## Adjusting thickness of a hydrogen-capped film with (111) faces to reach a specified ionisation energy in Si (diamond)

Which thickness of a hydrogen-capped film with (111) faces gives Si (diamond) an ionisation energy of 5.14 eV, to within 0.01 eV? This is determined by calculations with HSEsol in VASP. The crystal structures had been relaxed beforehand with PBE. Runs are possible at 9.5, 12.6, 15.8 and 18.9 Å only.

At 12.6 Å, the result is 5.18 eV. Since one run cannot show the direction, and the value is above the target, the next run is at 18.9 Å. It yields 5.11 eV.

The results at 12.6 Å and 18.9 Å lie on either side of the target. A run at 15.8 Å gives 5.14 eV. This matches the target within tolerance. Three runs in total.

For reference, the runs described so far, in the order they were made:

| thickness (Å) | ionisation energy (eV) |
|---|---|
| 12.6 | 5.18 |
| 18.9 | 5.11 |
| 15.8 | 5.14 |